## Candidates among crystals that contain titanium with a prescribed density of states near the Fermi level

Among 11 crystals that contain titanium, a crystal with a density of states near the Fermi level of 0.989 states/eV per atom, within 0.030 states/eV per atom, is sought. Calculations with LDA in Elk 10.4.9 are carried out for one candidate after another. The structures used here were obtained beforehand by relaxation with r2SCAN. The mean atomic mass of each candidate is already known and is listed below.

\begin{tabular}{lrr}
\hline
candidate & structure & mean atomic mass (u) \\
\hline
TiNbC & P3m1 & 50.93 \\
Ti2Si3Ge & C2 & 42.10 \\
TiNbN2 & P4/mmm & 42.20 \\
TiCu & WC type & 55.71 \\
TiPtSiGe & Pmc2\_1 & 85.92 \\
TiIr & CsCl type & 120.04 \\
Ti3Au & Pm-3n & 85.14 \\
TiAlCuPt & F-43m & 83.37 \\
TiWC & P3m1 & 81.24 \\
TiN & R3m & 30.94 \\
TiNbMoSi6 & P2 & 45.03 \\
\hline
\end{tabular}

Earlier results for crystals that contain titanium show that those with a higher mean atomic mass mostly have a higher density of states near the Fermi level. This was used to guide the choice of candidates.

1. The search begins with TiNbN2, which gives 0.482 states/eV per atom.
2. The last value lies below the target. Moving to a higher mean atomic mass, TiAlCuPt (83.37 u) is calculated, and 0.417 states/eV per atom is obtained.
3. The result for TiAlCuPt does not follow the rule of thumb and lies further from the target. Other factors besides the mean atomic mass evidently play a part. The search continues. A crystal with a higher mean atomic mass is required, as the last value is too low. TiIr, whose mean atomic mass is 120.04 u, yields 1.731 states/eV per atom.
4. The last value lies above the target. Moving to a lower mean atomic mass, Ti3Au (85.14 u) is calculated, and 1.006 states/eV per atom is obtained.

The target 0.989 states/eV per atom is thereby met, so this crystal was taken as the one looked for.